Finding the pressure that gives Y2GaAg (P4/mmm) a wanted density

At which pressure does the density of Y2GaAg (P4/mmm) reach 6.553 g/cm³, within 0.030 g/cm³? To answer this, calculations with PET-OMat-S in UPET 0.3.1 are run at several settings. In answering it, we can draw only on calculations at 0, 1.5, 3 and 6 GPa, the settings at which runs are possible.

A first calculation at 0 GPa returns 6.265 g/cm³.

The result up to this point is too low. It is known that pressure raises the density, so the setting has to be shifted accordingly, and with 3 GPa the calculation gives 6.542 g/cm³. With this result inside the tolerance, the search stops, having taken two runs in total.